## Finding the share of In replaced by Al that gives GaInP2 (Cm) a chosen density

Using r2SCAN in the unnamed code, we vary the share of In replaced by Al for GaInP2 (Cm) until its density comes to 4.019 g/cm³, within 0.060 g/cm³. The set of possible settings is limited to 0, 33.3, 66.7 and 100 %.

The first run, at 66.7 %, gives 3.635 g/cm³.
Too low so far, and with one point the direction is unknown. The run at 0 % gives 4.439 g/cm³.
From the last two runs, a linear estimate places the target at about 35 %. At 33.3 %, the nearest available setting, we obtain 4.054 g/cm³.
This meets the target of 4.019 g/cm³ within the tolerance, so no further runs are needed. In total the search took three runs.